In this example we search among 11 crystals of space group Pmmm. The goal is a density of states near the Fermi level of 0.88 states/eV per atom, within 0.02 states/eV per atom. We run rVV10 calculations in VASP 6.6.1, one candidate after another. Keep in mind how the structures were prepared. They were relaxed earlier with PBEsol.

The table below lists the mean atomic mass of every candidate. These values are already known.

\begin{tabular}{lr}
\hline
candidate & mean atomic mass (u) \\
\hline
Al4CoNi2Ir & 59.6 \\
HfTi2CrN4 & 47.8 \\
Fe2Ni2CuPt3 & 109.7 \\
Fe2Ni2Pt3Ir & 125.8 \\
TiTa2VC4 & 63.6 \\
Al4CoNi2Ru & 48.2 \\
Al4CoNi2Cu & 43.5 \\
Fe2Ni2PdPt3 & 115.1 \\
Fe2Co3Ni2Pt & 75.1 \\
MnFe2Co3Ni2 & 57.6 \\
MnFe2Ni2Pt3 & 108.7 \\
\hline
\end{tabular}

We can use earlier results for crystals of space group Pmmm. In these, a higher mean atomic mass usually comes with a higher density of states near the Fermi level. So the mean atomic mass helps us choose. First we calculate Fe2Ni2Pt3Ir. The result is 0.95 states/eV per atom. This result is too high. So we pick a crystal with a lower mean atomic mass. We choose Fe2Ni2PdPt3, whose mean atomic mass is 115.1 u. It gives 0.91 states/eV per atom. A straight line through the last two results puts the target at a mean atomic mass of about 107.1 u. Of the remaining candidates, MnFe2Ni2Pt3 comes nearest (108.7 u), and it gives 0.89 states/eV per atom. This crystal is the one we wanted. The search ends after three runs.